A wanted minimum direct gap and where to find it among crystals that contain rubidium

Our task is to find, among 9 crystals that contain rubidium, a crystal with a minimum direct gap of 2.8 eV, within 0.2 eV. Each candidate is calculated in turn with HSE06, using VASP 6.6.1. The geometries entering these calculations come from a prior relaxation with PBE. For each candidate the mean atomic mass is already known, as the following table shows.

| candidate | mean atomic mass (u) |
|---|---|
| RbTlSn2I6 (P4/mmm) | 129 |
| CsRbI8 (Pc) | 123 |
| CsRbGe2Br6 (P4/mmm) | 84 |
| RbKMn2F6 (Fm-3m) | 35 |
| CsRbCl8 (Pc) | 50 |
| CsRbZrCl6 (F-43m) | 58 |
| CsRbBr8 (Pc) | 86 |
| Rb2KGaF6 (Fm-3m) | 39 |
| RbLuSe2 (R-3m) | 105 |

Among crystals that contain rubidium, a higher mean atomic mass has mostly gone together with a smaller minimum direct gap in earlier results. We use this trend to decide which candidate to try next.

1. The first candidate is CsRbBr8, and the calculation gives a minimum direct gap of 3.2 eV.
2. Since the result is too high, RbLuSe2 comes next. Its mean atomic mass of 105 u is higher. The calculation gives 3.5 eV.
3. The result for RbLuSe2 moved away from the target, against the rule of thumb, so the mean atomic mass is evidently not all that counts. We nevertheless continue the search. As the last result is too high, we pick CsRbI8, whose mean atomic mass of 123 u is higher, and find 2.7 eV.

That falls within the tolerance, so the search ends here with this crystal after three runs.